We search 15 crystals that contain niobium for a density of states near the Fermi level of 0.42 states/eV per atom, allowing 0.02 states/eV per atom. The density of states near the Fermi level of each candidate is computed separately with r2SCAN in the unnamed plane-wave code. The table lists the mean nearest-neighbour distance for each candidate, taken from earlier calculations.

```
candidate          mean nearest-neighbour distance (Å)
Nb3In (P4/mmm)                                   2.873
HfTa2NbN4 (Pmm2)                                 2.222
Zr2NbCN2 (P-3m1)                                 2.272
NbMoGe4 (P4/mmm)                                 2.714
NbW4 (R-3m)                                      2.750
ZrHfNbN3 (P3m1)                                  2.232
Nb2VSi6 (C222)                                   2.521
Nb3Al2WC2 (P3m1)                                 2.325
TaNb4CN4 (P3m1)                                  2.220
YNbInC (P6_3mc)                                  2.486
HfNbB2 (R-3m)                                    2.335
Ti5Nb (Cm)                                       2.746
Ta2NbN3 (P-62m)                                  2.092
Ta2Nb2VN5 (P-6m2)                                2.188
Zr2Nb2CN3 (P4mm)                                 2.209
```

For crystals that contain niobium, earlier results link a larger mean nearest-neighbour distance to a higher density of states near the Fermi level in most cases. Candidates are picked with this in mind. The first candidate is Ti5Nb, and its density of states near the Fermi level comes out as 1.11 states/eV per atom. The result exceeds the target. We move to a smaller mean nearest-neighbour distance and take Ta2NbN3 (2.092 Å), which yields 0.11 states/eV per atom. A linear estimate from the last two results gives a mean nearest-neighbour distance of about 2.295 Å. The closest remaining candidate is Zr2NbCN2, at 2.272 Å, which yields 0.30 states/eV per atom. The straight line through the last two results reaches the target at a mean nearest-neighbour distance of about 2.386 Å. Next is HfNbB2, whose mean nearest-neighbour distance of 2.335 Å is nearest, and the result is 0.35 states/eV per atom. A straight line through the last two results puts the target at a mean nearest-neighbour distance of about 2.423 Å. Of the remaining candidates, YNbInC comes nearest (2.486 Å), and it gives 0.34 states/eV per atom. Against the rule of thumb, YNbInC took the value further from the target. The mean nearest-neighbour distance alone does not decide the outcome, and we go on. To raise the value, the next candidate has a larger mean nearest-neighbour distance. This is Nb2VSi6 at 2.521 Å, giving 0.40 states/eV per atom. The result is close enough to 0.42 states/eV per atom, and this crystal completes the search.